Finding the thickness of a film with (110) faces at which the electron affinity of CdS (zinc blende) is 4.32 eV, within 0.02 eV, took several SCAN calculations in VASP 6.6.1, which I describe below. For the structures, I took the ones previously relaxed with r2SCAN. Bear in mind that the calculations can be set up at 6.2, 8.2, 10.3 and 12.4 Å and at no other settings.

My starting point was 6.2 Å, and the result there was 4.03 eV.

Since the starting run sat at the extreme end of the range and its result was already too low, the search could only move the other way. I tried 10.3 Å next and got 4.31 eV.

Since this lies within the tolerance, the search was complete after two runs.